Screening crystals of space group Imm2 for a specified formation energy

This record addresses the following question: which of 13 crystals of space group Imm2 has a formation energy of −1.433 eV/atom, within 0.070 eV/atom? The formation energy is calculated for one candidate at a time with PBE in CP2K 2026.2. Values of volume per atom from earlier calculations are available for all candidates and are shown here.

```
candidate   volume per atom (Å³)
TaMoC2                     10.92
SiGe5Sn4                   28.74
MnGe3Se2S2                 20.98
Si3GeSn2                   25.91
Ta2CN                      11.13
BaCaZr2O6                  14.43
CaZrGa2Si2                 19.19
In2BSb2P                   26.65
YScInN3                    13.20
YSc3InN5                   12.52
YScAlN3                    11.78
VMo3Si4Ge4                 14.44
Sc4In2BN7                  11.68
```

For crystals of space group Imm2, earlier results indicate that volume per atom and formation energy mostly rise together. Candidates with a larger volume per atom are therefore expected to have a higher formation energy.

For CaZrGa2Si2, the first crystal calculated, the formation energy is −0.383 eV/atom. To bring the result down, a crystal with a smaller volume per atom is chosen, namely YScAlN3 at 11.78 Å³, and it yields −1.478 eV/atom. As the result falls within the tolerance, this crystal is the one the search was for.